Finding the share of Ga replaced by In that sets the lattice parameter b of Ga6Sb5As (Cm)

This search looks for the share of Ga replaced by In at which Ga6Sb5As (Cm) has a lattice parameter b of 4.371 Å, within 0.009 Å. Each run uses PBE in VASP. Runs are available only at 0, 16.7, 50, 83.3 and 100 %.

The first setting is 100 %. It gives 4.649 Å. The starting setting was the most extreme one available. Its value exceeded the target. Settings on the far side do not exist, so the search moved the other way. With 83.3 %, the value is 4.598 Å. A linear estimate from the last two runs puts the target near 9 %. The closest setting is 16.7 %, which gives 4.394 Å. The direction was right, and the step was too small. At 0 %, further on, the result is 4.350 Å. The result for 0 % lies on one side of 4.371 Å, and the result for 16.7 % lies on the other. No setting lies between 0 % and 16.7 %. Neither result is close enough. The nearer result belongs to 0 % and is 4.350 Å. A linear estimate for the target setting is about 8 %.

The table below lists all runs described above, in the order in which they were made.

```
share replaced (%)	b (Å)
100	4.649
83.3	4.598
16.7	4.394
0	4.350
```